## Screening crystals of space group C2/m for a target Debye temperature

There are 11 crystals of space group C2/m. We need one with a Debye temperature of 257 K within 20 K. Each candidate is run separately with PBEsol in the unnamed code.

For every candidate, the mean atomic mass is known in advance. It is given below.

<table>
<tr><th>candidate</th><th>mean atomic mass (u)</th></tr>
<tr><td>Ru3OsP8</td><td>62</td></tr>
<tr><td>LiAsSe2</td><td>60</td></tr>
<tr><td>V2NiS4</td><td>41</td></tr>
<tr><td>HfMo2N3</td><td>69</td></tr>
<tr><td>Al2GaInCu4O8</td><td>39</td></tr>
<tr><td>ZnCdHgO3</td><td>71</td></tr>
<tr><td>BaW2O6</td><td>67</td></tr>
<tr><td>TaGaO4</td><td>52</td></tr>
<tr><td>TaAg5</td><td>120</td></tr>
<tr><td>YSc4N5</td><td>34</td></tr>
<tr><td>Ti2NiS4</td><td>40</td></tr>
</table>

For crystals of space group C2/m, earlier results show a trend: those with a higher mean atomic mass mostly have a lower Debye temperature. The search uses this.

1. Run 1 is Ru3OsP8. The Debye temperature comes out at 624 K.
2. Too high, so we look for a higher mean atomic mass. TaAg5 has 120 u. It gives 257 K.

This is the crystal in question, and the search is done.